Screening crystals that contain magnesium for a target bulk modulus

We search 12 crystals that contain magnesium for a bulk modulus of 47.12 GPa, allowing a deviation of 3.00 GPa. The calculations, one candidate at a time, use SevenNet-l3i5+D3(BJ) in SevenNet 0.13.0.

From earlier calculations we know the formation energy of each candidate, and these values are collected in the table that follows.

| candidate | structure | formation energy (eV/atom) |
|---|---|---|
| MgCd2HgSe4 | Cm | -0.610 |
| Mg5Zn3TeSeS6 | Cm | -1.127 |
| Mg4Al6SO12 | I-43m | -2.855 |
| MgSnO2 | I4mm | -1.851 |
| MgHgTeSe | R3m | -0.520 |
| Mg3Zn2CdTe6 | Cm | -0.586 |
| Mg2PBr | R3m | -0.825 |
| Mg3Cd3Se2S4 | Cm | -1.010 |
| Mg7ZnTeSeS6 | Cm | -1.275 |
| MgZn4CdO6 | Cm | -1.575 |
| MgHfTiO5 | C2/m | -3.185 |
| Mg2GeSnO6 | Cc | -2.058 |

Since earlier results for crystals that contain magnesium show that those with a higher formation energy mostly have a lower bulk modulus, we let the formation energy guide our choice.

The first candidate is MgHgTeSe, and the calculation gives 41.60 GPa.

That falls short of the target, so we move to MgCd2HgSe4, which has a lower formation energy of -0.610 eV/atom. The calculation gives 48.13 GPa.

So MgCd2HgSe4 is the crystal we were looking for, with a value of 48.13 GPa, found after two runs.